Finding the biaxial strain in the (110) plane that gives SiGe (zinc blende) a chosen volume per atom

We look for the biaxial strain in the (110) plane at which SiGe (zinc blende) has a volume per atom of 22.2 Å³, within 0.1 Å³, using SCAN in VASP. We can run the calculations at 0, +1.2, +2.4 and +3.6 %, and at no other settings.

We start at 0 % and obtain 21.3 Å³. Our value is too low. It is known that stretching a crystal usually gives it more volume. Following that, we try +1.2 % and obtain 21.7 Å³.

A straight line through the last two runs reaches the target at about +2.7 %. The nearest available setting is +2.4 %, which gives 22.2 Å³. That is close enough to the target of 22.2 Å³, and the search stops.